This section looks for one among 16 crystals of two elements with a maximum zone-centre phonon frequency without LO shift of 896.45 cm⁻¹, within 30.00 cm⁻¹. Candidates are calculated one at a time with MACE-MPA-0 in MACE 0.3.16.

Below, the mean nearest-neighbour distance of each candidate is given. All values stem from earlier calculations.

| candidate | structure | mean nearest-neighbour distance (Å) |
|---|---|---|
| NiMo | R-3m | 2.661 |
| MnNi | CsCl type | 2.541 |
| VB2 | P6/mmm | 1.912 |
| HfO2 | I4_1/amd | 2.072 |
| Cu2W | P6/mmm | 2.473 |
| MnCo | CsCl type | 2.490 |
| BaS2 | Immm | 2.494 |
| Al2Cu | I4/mmm | 2.628 |
| RuGe2 | I4/mmm | 2.678 |
| GaBi5 | P-62m | 3.378 |
| CuRu3 | Pmm2 | 2.615 |
| Nb2Hg | P6_3/mmc | 2.789 |
| GeSn | wurtzite | 2.648 |
| LiIn | CsCl type | 2.939 |
| Si2Sn3 | R3m | 2.584 |
| AgH | wurtzite | 1.946 |

The choice is guided by earlier results. For crystals of two elements, those with a larger mean nearest-neighbour distance mostly show a lower maximum zone-centre phonon frequency without LO shift.

The first calculation is for BaS2. Its maximum zone-centre phonon frequency without LO shift is 450.69 cm⁻¹. This is too low. So the next candidate should have a smaller mean nearest-neighbour distance. It is VB2, with a mean nearest-neighbour distance of 1.912 Å. It gives 890.80 cm⁻¹. This crystal is the one sought. The search took two runs.